At which biaxial strain in the (001) plane does the volume per atom of TaAl3 (I4/mmm) come to 15.9 Å³, within 0.1 Å³? The following runs with r2SCAN in VASP settle this. The available settings are -1, 0, +1 and +2 %. Calculations at any other setting cannot be requested.

The search begins with a run at 0 %, which gives 15.6 Å³. So far the result is too low, and stretching a crystal usually gives it more volume. The search therefore moves to +2 %, on the side that corrects this, and obtains 16.1 Å³.

A linear estimate based on the last two runs points to about +1.2 %. At +1 %, the closest setting available, we obtain 15.9 Å³. This meets the target: at +1 % the value is 15.9 Å³. The search took three runs.